Among 8 crystals that contain aluminium, we look for one whose minimum direct gap is 6.79 eV, to within 0.20 eV. Each candidate is calculated separately with DD-RSH-CAM, using VASP. The crystal structures were not relaxed with the same method. That step had already been done with HSE06. Below, the candidates are listed with their mean atomic mass, which we know beforehand.

```
candidate          mean atomic mass (u)
Al5Sb3Te3 (Pmm2)                  80.27
AlGaCu2Te4 (I-4)                  91.77
AlGaCu2Se4 (I-4)                  67.46
NbAlO4 (C2/m)                     30.65
AlAgS2 (I-42d)                    49.74
LaLuAl2O6 (P-3m1)                 46.38
AlAgS2 (P3m1)                     49.74
AlAgSe2 (I-42d)                   73.20
```

The choice is guided by what earlier results show for crystals that contain aluminium. Within this group, a higher mean atomic mass mostly comes with a smaller minimum direct gap.

1. Our starting candidate is AlGaCu2Se4. Its minimum direct gap turns out to be 2.30 eV.
2. That lies below the target, so we look for a lower mean atomic mass. The choice is NbAlO4, whose mean atomic mass is 30.65 u, and the result is 7.10 eV.
3. We are above the target, and a crystal with a higher mean atomic mass comes next: LaLuAl2O6, at 46.38 u. Its result is 6.78 eV.

With this, the target of 6.79 eV is met, and the search among the crystals ends.